# Finding the pressure at which Ge3Sn4 (C2/m) reaches a chosen mean nearest-neighbour distance

This part asks at which pressure the mean nearest-neighbour distance of Ge3Sn4 (C2/m) comes to 2.8105 Å, with a tolerance of 0.0050 Å. To answer this, calculations were run with PBE in GPAW 26.7.0. No settings other than 0, 2, 4, 6 and 8 GPa can be used in the calculations.

At 0 GPa, the first calculation gives 2.9171 Å. At this stage the value is too high. Since pressure usually brings the atoms closer together, the search moved to 2 GPa, and the calculation there gave 2.8883 Å.

From the last two runs, a straight line would reach the target near 7.4 GPa. Since the nearest available setting is 8 GPa, the next run uses it and gives 2.7952 Å. Since the target falls between the values at 2 GPa and 8 GPa, a run is made at 6 GPa, which lies in between. This gives 2.8218 Å. In the end, no setting meets the tolerance. The target of 2.8105 Å is bracketed by the neighbouring settings 6 GPa and 8 GPa, of which 6 GPa is closer, giving 2.8218 Å. If the result changes linearly between them, the target would be reached at about 6.8 GPa.